The search seeks, among 11 crystals that contain aluminium, one with a bulk modulus of 131.1 GPa to within 6.0 GPa, calculating each candidate in turn with PBEsol in the unnamed plane-wave code.

For each candidate, the formation energy from earlier calculations is as follows.

| candidate | formation energy (eV/atom) |
|---|---|
| SrAl2Ag (P4/mmm) | -0.11 |
| NbAlCu2 (P4/mmm) | -0.14 |
| V2Al (I4/mmm) | -0.18 |
| Y2AlGaNi8 (Cmmm) | -0.51 |
| Al3Cu2Sn (Fmm2) | -0.10 |
| AlCu2Sn3 (Fmm2) | 0.01 |
| Al3Ni2Ru (P4/mmm) | -0.68 |
| Sc4Al2GaInN8 (P2/m) | -1.25 |
| TiTaNbAl5 (P4/mmm) | -0.34 |
| Al3GaGeSb2Te (Cm) | -0.13 |
| Ta3Al2W3 (R32) | -0.11 |

In earlier results for crystals that contain aluminium, those with a higher formation energy mostly showed a lower bulk modulus. Candidates are chosen with this in mind. The first candidate, SrAl2Ag, gives a bulk modulus of 54.9 GPa. Since the value is too low, Y2AlGaNi8 follows, with its lower formation energy of -0.51 eV/atom. The result is 156.0 GPa. The last two results, joined by a straight line, point to a formation energy near -0.41 eV/atom. Among those left, TiTaNbAl5 at -0.34 eV/atom is closest, and it gives 132.3 GPa. This crystal meets the criterion, and the search concludes after three runs.